Finding the thickness of a film with (11-20) faces that gives SrLi4TeC (R3m) the mean nearest-neighbour distance we want

The question here is at which thickness of a film with (11-20) faces the mean nearest-neighbour distance of SrLi4TeC (R3m) reaches 2.333 Å, within 0.001 Å. We'll answer it with PBE calculations in GPAW. Keep in mind that the choices are 4.3, 6.4, 8.5 and 10.6 Å. We can't do a run at any other setting.

The first run, at 10.6 Å, gives 2.351 Å.

Too high on the first try, and that was at the end of the range, so there is nothing further in that direction. We go to 6.4 Å, which comes out at 2.333 Å.

6.4 Å works, giving 2.333 Å. We needed two runs to get there.